### How the volume per atom of SrCaRu2O6 (Amm2) depends on strain along [001] under uniaxial stress: status of the search

The aim of this search is the strain along [001] under uniaxial stress that brings the volume per atom of SrCaRu2O6 (Amm2) to 12.01 Å³ within 0.01 Å³. All runs use MACE-MPA-0 in MACE 0.3.16. For this question I am limited to the settings -0.8, 0, +0.8 and +1.6 %, and I cannot place runs between them.

At 0 % I get 12.05 Å³.

The value so far was too high. Since stretching a crystal usually gives it more volume, I moved to -0.8 %, on the side this points to, and obtained 12.01 Å³. Since this is within the tolerance, no further runs were needed.